We want the biaxial strain in the (001) plane that brings the electronic permittivity of GeO2 (Pbcn) to 4.589, with a tolerance of 0.010. To find it, we run calculations with PBEsol in the unnamed plane-wave code at several settings. For this exercise, a calculation can be done at -1.5, -0.75, 0, +0.75 and +1.5 %, but not in between or beyond these values.

The first run, at +0.75 %, gives 4.641. Since the result is too high and one point says nothing about the trend, we also try +1.5 %. This gives 4.697. Using a linear estimate through the last two points gives about +0.05 %. The nearest setting is 0 %, and there the value is 4.589. The result falls within the tolerance, so the search is finished after three runs.

To keep track of the steps, the following table gives each run in turn, starting with the first.

| strain (%) | electronic relative permittivity |
|---|---|
| 0.75 | 4.641 |
| 1.5 | 4.697 |
| 0 | 4.589 |